# Screening crystals that contain selenium for a chosen effective electron mass

The aim was to find, among 13 crystals that contain selenium, one whose effective electron mass is 0.51 mₑ to within 0.02 mₑ. I used PBE+rVV10L in VASP and calculated one candidate at a time. The structures used here were relaxed beforehand with PBE+D3(BJ). Values of the minimum direct gap from earlier calculations are available for all candidates. They are listed here.

```
candidate    structure  minimum direct gap (eV)
WMoTe2Se2         P3m1                    1.205
TeSe5               C2                    0.355
Al4Se3S           P3m1                    2.175
Sc3SbTe3Se3         Pm                    0.866
GaIn3Se3S         P3m1                    0.396
Se5S                C2                    0.727
Ga4TeSe3          P3m1                    0.446
MoSe2         P6_3/mmc                    1.462
WSeS               R3m                    1.811
Se5O                C2                    1.127
Bi3SbTe3Se3         Pm                    0.309
Sn3Se5S             R3                    0.757
Ga3InSe4          P3m1                    0.495
```

For crystals that contain selenium, earlier results indicate that a larger minimum direct gap mostly goes with a larger effective electron mass, and I chose the candidates with this in mind.

For the first candidate, TeSe5, the effective electron mass is 0.08 mₑ. Since the result is too low, the next candidate has a larger minimum direct gap. I chose MoSe2 (1.462 eV), which gives 0.51 mₑ. This crystal is the one I was looking for.